The aim is the pressure at which the band gap of Ge5SnN8 (R-3m) comes to 2.20 eV, within 0.02 eV. The runs use r2SCAN in VASP. The geometries used here were relaxed with LDA in an earlier step. No setting other than 0, 2, 4 and 8 GPa can be run.

Run one, at 0 GPa: 2.04 eV.

An extreme setting was tried first and returned a value below the target. The search continues on the one side left, with 4 GPa, which gives 2.21 eV.

The result lies close enough to 2.20 eV, within the tolerance, and the search is complete.